### Screening films with (100) faces to match a target work function

Which of 13 films with (100) faces had a work function of 4.189 eV, within 0.050 eV? To find out, we calculated the work function of one candidate at a time, using PBE in GPAW.

Before starting, we collected the mean nearest-neighbour distance of every candidate from earlier calculations, as shown in the following table.

```
candidate        crystal structure                    film  mean nearest-neighbour distance (Å)
W3Si4Ge2(100)                 Fmm2                   4.6 Å                                2.560
NiPtGe(100)                  I-4m2                   9.7 Å                                2.424
TiTaSi2(100)                  Immm                   3.6 Å                                2.557
SrSc2HfGe2(100)               I4mm                   8.5 Å                                2.821
Mg6SiGeSn(100)                Imm2                   6.9 Å                                2.756
PdSi(100)                     Pnma                   5.6 Å                                2.423
Ti2AuPt(100)                     –  9 Å, Au at the surface                                2.739
NbWSi4(100)                   C2/m                   4.0 Å                                2.534
Co2NiSi6(100)                 Immm                   5.7 Å                                2.313
Rh3Ge2As(100)                    –  9 Å, As at the surface                                2.451
Mg3Zn5Cd2(100)                   –  8 Å, Cd at the surface                                2.761
NbV(100)                      Cmmm                   9.6 Å                                2.597
TiGa3(100)                  I4/mmm                   3.8 Å                                2.645
```

Our choice was guided by earlier results for films with (100) faces. In those, a larger mean nearest-neighbour distance had mostly come with a smaller work function. We started with PdSi(100). Its work function was 4.906 eV. The result was above the target. We therefore picked NbV(100), with a larger mean nearest-neighbour distance of 2.597 Å, and got 3.603 eV. Using a linear estimate from the last two results, we expected the target at a mean nearest-neighbour distance of about 2.519 Å. Among the remaining candidates, NbWSi4(100) was nearest, at 2.534 Å. It gave 4.381 eV. From a linear estimate through the last two points, the target lay near a mean nearest-neighbour distance of 2.550 Å. The nearest candidate left was TiTaSi2(100), with 2.557 Å. Its result was 3.659 eV. This search did not find a crystal, and it is worth seeing why it stopped. The results so far, read through the search rule, placed the wanted mean nearest-neighbour distance between 2.534 Å and 2.557 Å, and no untried candidate lay in that range. The closest one was NbWSi4(100), with 4.381 eV. In total the search took four runs.